Which of 12 crystals of space group R3m has a minimum optical phonon frequency of 49 cm⁻¹, within 3 cm⁻¹? We calculate the minimum optical phonon frequency one candidate at a time with PET-OMat-S in UPET 0.3.1.

We start from the bulk modulus of the candidates, as found in earlier calculations.

```json
[
  {"candidate": "Ta2Nb3V2C7", "bulk modulus (GPa)": 289},
  {"candidate": "Nb3V3Fe2", "bulk modulus (GPa)": 186},
  {"candidate": "Al2In2AsN5", "bulk modulus (GPa)": 128},
  {"candidate": "Al2GaIn2As5", "bulk modulus (GPa)": 57},
  {"candidate": "Al2Ga2InN5", "bulk modulus (GPa)": 162},
  {"candidate": "GaAlSb2", "bulk modulus (GPa)": 48},
  {"candidate": "Sc3HfCu8", "bulk modulus (GPa)": 108},
  {"candidate": "HfTi4V2N7", "bulk modulus (GPa)": 260},
  {"candidate": "MnHgTe2", "bulk modulus (GPa)": 35},
  {"candidate": "ZrWMoC2", "bulk modulus (GPa)": 219},
  {"candidate": "InAu2BiSb2", "bulk modulus (GPa)": 60},
  {"candidate": "TaNb3Co8", "bulk modulus (GPa)": 207}
]
```

Since earlier results for crystals of space group R3m mostly pair a higher bulk modulus with a higher minimum optical phonon frequency, we choose candidates accordingly. Starting with Al2Ga2InN5, we obtain a minimum optical phonon frequency of 72 cm⁻¹. To bring the value down, the search moves to a lower bulk modulus and takes Al2In2AsN5 (128 GPa), which gives 59 cm⁻¹. Drawing a straight line through the latest two results gives a bulk modulus of about 102 GPa. We calculate Sc3HfCu8 (108 GPa) and obtain 50 cm⁻¹. The search ends here, since this crystal is the one that matches 49 cm⁻¹.